**Which share of Hf replaced by Zr puts the volume per atom of Ba2CaHf3O9 (Amm2) where we want it**

We want the share of Hf replaced by Zr at which Ba2CaHf3O9 (Amm2) has a volume per atom of 14.516 Å³, give or take 0.020 Å³. The runs below use PBE in VASP. Only the following settings are available for the runs: 0, 33.3, 66.7 and 100 %.

I started at 100 %, which gives 14.938 Å³. Too high on the first try, and that try was already at one end of the range. So the remaining candidates all lie on one side, and the next run uses 33.3 %, giving 14.652 Å³. From the last two results, a straight line hits the target at roughly 2 %. The nearest setting, 0 %, gives 14.529 Å³. That is within the tolerance, so the search stops here.